For Si3GeC4 (R3m), the mean nearest-neighbour distance depends on pressure. The aim is a value of 1.808 Å, within 0.003 Å. The calculations are done with PBEsol in CP2K 2026.2. The settings at which a calculation may be performed are restricted to 0, 5, 10, 15 and 20 GPa.

The first run is at 0 GPa. It gives 1.838 Å.
So far the result was too high. It is known that pressure usually brings the atoms closer together. That pointed to 5 GPa as the next setting. The run gave 1.823 Å.
The last two runs give a straight line. That line hits the target at roughly 10.0 GPa. So the next run is at 10 GPa. It yields 1.809 Å.
The run at 10 GPa gives 1.809 Å. This meets the target of 1.808 Å. The search took three runs.

Here are all the runs described above. They are listed in the order they were made.

| pressure (GPa) | mean nearest-neighbour distance (Å) |
|---|---|
| 0 | 1.838 |
| 5 | 1.823 |
| 10 | 1.809 |